The search covers 11 crystals of three elements, and ends when a candidate with a band gap of 1.60 eV, within 0.10 eV, is found. Each r2SCAN calculation is done in GPAW 26.7.0. The geometries come from an earlier relaxation with PBEsol.

The candidates are listed below with their mean atomic mass, which is already known.

| candidate | mean atomic mass (u) |
|---|---|
| Ga3PN2 (P3m1) | 45 |
| BaSnS3 (P3m1) | 70 |
| Mg3CdO4 (Amm2) | 31 |
| Co3Sn2S2 (R-3m) | 68 |
| AlGaO3 (Pmn2_1) | 29 |
| HgZnTe2 (P-4m2) | 130 |
| Ga2AsP (Ima2) | 61 |
| LuAlO3 (P3m1) | 50 |
| Nb2WMo2 (C2/m) | 112 |
| AlInS3 (P6_3/mmc) | 48 |
| Cd2Pb3Te5 (C2/m) | 148 |

Candidates are picked using a trend seen in earlier results for crystals of three elements, where a higher mean atomic mass mostly goes with a smaller band gap.

The search starts with BaSnS3, which gives 0.00 eV.

As the result is too low, the search moves to a lower mean atomic mass, choosing AlGaO3 (29 u). This gives 3.21 eV.

A straight line through the last two results puts the target at a mean atomic mass of about 50 u. Of the candidates left, LuAlO3 comes nearest (50 u), and it gives 3.42 eV.

Against expectation, the value for LuAlO3 is further from the target, so the mean atomic mass is only part of the picture. As the result is too high, the search moves to a higher mean atomic mass, choosing Co3Sn2S2 (68 u). This gives 0.00 eV.

The last two results, joined by a straight line, reach the target at a mean atomic mass of approximately 60 u. The next candidate is therefore Ga2AsP (61 u), giving 1.55 eV.

This is the crystal being sought, so the search ends here.